The task is to pick from 11 crystals that contain sulfur one whose volume per atom is 27.16 Å³, to within 0.40 Å³. I run r2SCAN calculations in VASP for one candidate after another.

Known in advance is the mean atomic mass of each candidate, as follows.

| candidate | structure | mean atomic mass (u) |
|---|---|---|
| BiSI | Pnma | 122.65 |
| Pb5Te4S | I4/mmm | 157.85 |
| CaCdHg6S8 | P-42m | 100.78 |
| CdHg5S6 | P1 | 108.98 |
| K2SnBiAsS6 | P3 | 61.20 |
| RbLiSO | P3m1 | 35.12 |
| GeSn4Te3S2 | I4mm | 99.44 |
| Cd2SeS | Cm | 83.96 |
| MgAlIn3CdS8 | R3m | 54.62 |
| Mg5SeS4 | I-4m2 | 32.87 |
| ZrSi2SnSO7 | Cm | 34.18 |

I choose using a trend from earlier results for crystals that contain sulfur: where the mean atomic mass is higher, the volume per atom is mostly larger as well.

I start with RbLiSO, whose volume per atom comes out as 22.80 Å³. Since that falls short, I pick MgAlIn3CdS8, with the higher mean atomic mass of 54.62 u. Its result is 21.93 Å³. The value for MgAlIn3CdS8 moved the wrong way. The mean atomic mass is clearly not the only thing that counts, and I continue. To bring the value up I need a higher mean atomic mass, so I calculate GeSn4Te3S2 (99.44 u) and find 28.99 Å³. A straight line through the last two results puts the target at a mean atomic mass of about 87.82 u. Of the crystals left, Cd2SeS comes nearest (83.96 u), and it gives 27.15 Å³. This is the crystal I was looking for, found after four runs.